Finding the thickness of a film with (10-10) faces that gives Ti2GaC (P6_3/mmc) a target work function

This work finds, by LDA calculations with CP2K 2026.2, the thickness of a film with (10-10) faces for which the work function of Ti2GaC (P6_3/mmc) equals 3.921 eV to within 0.030 eV. The structures used here come from relaxations with r2SCAN. Runs are available at 5.3, 7.9, 10.5 and 13.2 Å and at no intermediate values.

Starting from 5.3 Å, the result is 4.378 eV. An initial calculation at the limit of the range gave a value above the target. Only settings in one direction are therefore left, and 7.9 Å follows with 3.920 eV. Since this matches the target of 3.921 eV within the tolerance, no further runs are needed.